Target: minimum optical phonon frequency of KMgH3 (cubic perovskite) equal to 176 cm⁻¹, tolerance 1 cm⁻¹. Variable: biaxial strain in the (001) plane. Method: PBE. Program: ABINIT. Runs are available only at the following settings: -0.75, 0, +0.75 and +1.5 %.

The first run is made at +0.75 % and gives 179 cm⁻¹. Since the value exceeds the target and a single point gives no slope, a run at +1.5 % follows. Result: 176 cm⁻¹. The result agrees with the target of 176 cm⁻¹ within the tolerance. The search is complete after two runs.